Adjusting the thickness of a film with (11-20) faces to reach a set mean nearest-neighbour distance in MgZnCdO3 (P3m1)

At which thickness of a film with (11-20) faces does the mean nearest-neighbour distance of MgZnCdO3 (P3m1) come to 1.9322 Å, within 0.0020 Å? This was determined from PBEsol calculations performed in VASP. Runs are available at 5, 6.6, 8.3 and 10 Å and at no other settings.

The first calculation, at 8.3 Å, gave 1.9597 Å. The result lies above the target. To establish the trend, a second point was calculated at 5 Å, giving 1.9317 Å. With this value inside the tolerance, the search was concluded.